Share of Pb replaced by Sr as a means of setting the Debye temperature of PbF2 (fluorite)

At which share of Pb replaced by Sr does the Debye temperature of PbF2 (fluorite) reach 252 K, within 7 K? Calculations with PBEsol in VASP 6.6.1 are used to answer this. Calculations are available at 0, 25, 50, 75 and 100 % and at no other settings.

The first run, at 75 %, gives 321 K. This is too high. Since a single run does not show in which direction to move, a second run is made at 100 %. It gives 371 K. A linear estimate from the last two results puts the target near 40 %. The closest setting that can be used is 50 %, where the result is 282 K. The linear estimate from the last two runs is about 33 %, and the nearest available setting, 25 %, yields 251 K. With this result inside the tolerance, the search stops here, having taken four runs.

In the table below, the runs are listed once more, in the order in which they were performed.

| share replaced (%) | elastic Debye temperature (K) |
|---|---|
| 75 | 321 |
| 100 | 371 |
| 50 | 282 |
| 25 | 251 |